Finding the pressure that gives SiGePb2C4 (P3m1) a wanted lattice parameter a

We want the lattice parameter a of SiGePb2C4 (P3m1) to be 3.41 Å, within 0.01 Å, and vary the pressure to get there. The calculations use MACE-MPA-0 in MACE. Possible runs are restricted to the settings 0, 5, 10 and 15 GPa.

Run 1 is at 0 GPa. It gives 3.43 Å. So far the result is too high. From physics we know that pressure usually shortens the lattice parameters. Following that, the next run is at 5 GPa, which gives 3.38 Å. The best that the available settings offer is 0 GPa, with 3.43 Å, and that is still outside the tolerance. The target 3.41 Å lies between the results for the neighbouring settings 0 GPa and 5 GPa. A straight line through those two results crosses the target at about 2.0 GPa.